# Finding the biaxial strain in the (0001) plane that gives GaIn3Sb2P2 (R3m) a chosen mean nearest-neighbour distance

Calculations with SG4 in VASP 6.6.1 are used to find the biaxial strain in the (0001) plane at which GaIn3Sb2P2 (R3m) has a mean nearest-neighbour distance of 2.5930 Å. A deviation of up to 0.0010 Å is accepted. The search is limited to the settings 0, +1.2, +2.4 and +3.6 %, since runs are possible there and nowhere else.

At 0 %, the first value is 2.5651 Å. So far the result is too low. It is known that stretching a crystal usually moves its atoms apart. This points to +1.2 % as the next setting, which gives 2.5742 Å. A linear estimate from the last two runs points to about +3.7 %. The closest setting on offer is +3.6 %. It gives 2.5927 Å. That lies within the tolerance around the target of 2.5930 Å. The search stops here.